Setting the volume per atom of AgPbAs (P4_2/mmc) through the pressure

For AgPbAs (P4_2/mmc), I look for the pressure at which the volume per atom comes to 24.57 Å³, within 0.10 Å³, using PBEsol in the unnamed plane-wave code. I can run the calculations at 0, 1.5, 3 and 6 GPa and at no other settings.

The first result, at 0 GPa, is 27.32 Å³. So far the value comes out too high. I choose 1.5 GPa next because pressure lowers the volume per atom, and it gives 26.45 Å³. A straight line through the last two runs reaches the target at about 4.7 GPa. The nearest setting available is 6 GPa, and it gives 24.51 Å³. That is within the tolerance, and the search stops here.